## Setting the minimum direct gap of Si5Ge (C2/m) by means of the strain along [001] under uniaxial stress

At what strain along [001] under uniaxial stress does the minimum direct gap of Si5Ge (C2/m) come to 0.635 eV, within 0.007 eV? Calculations with PBEsol in GPAW 26.7.0 provide the answer. I could run the calculations only at the following settings: -1.5, -1, -0.5 and 0 %.

A first run at -1.5 % resulted in 0.587 eV. At the extreme setting used first, the result came out too low. This left settings on one side only, and the following run, at -1 %, gave 0.635 eV. This is within the tolerance, so the search ended there after two runs.